Goal: the strain along [100] under uniaxial stress at which KLaSn2O6 (P4/mmm) has a transverse strain of 0.54 %, within 0.06 %. Calculations with SCAN in VASP. Runs are possible only at -2.4, -1.2, +1.2 and +2.4 %.

Start at +2.4 %, giving −0.52 %.
The result so far is too low, and a crystal that is stretched in one direction usually shrinks across it. −1.2 % is therefore next and gives 0.28 %.
A straight line through the last two runs reaches the target near −2.4 %. The nearest available setting is −2.4 %, which gives 0.58 %.
This lies within tolerance. No further runs are needed.